**Choosing the share of O replaced by N that gives YScSi2O7 (C2) a wanted lattice parameter b**

For YScSi2O7 (C2), where does the lattice parameter b hit 8.67 Å, to within 0.01 Å, as we vary the share of O replaced by N? We find out with PBEsol in VASP. We're limited here, because the only settings available for a run are 0, 4.76, 7.14 and 14.29 %.

Beginning at 4.76 %, the result is 8.73 Å. That's above the target. Since one run can't tell us the direction, we add a run at 7.14 %, which gives 8.76 Å. Wrong direction, so we turn around and try 0 %, which gives 8.67 Å. This lands close enough to 8.67 Å, so we are done after three runs.